The question here is at which share of Bi replaced by Sb the band gap of Bi2Se3 (single layer) reaches 0.69 eV, within 0.02 eV. It is answered with PBEsol calculations in GPAW. For this question the available runs cover 0, 16.7, 66.7, 83.3 and 100 % only.

At 0 %, the starting point, the calculation yields 0.82 eV. Too high at the extreme setting, so the next run moves inward. At 16.7 % the result is 0.70 eV. This meets the target of 0.69 eV within the tolerance, and the search is complete.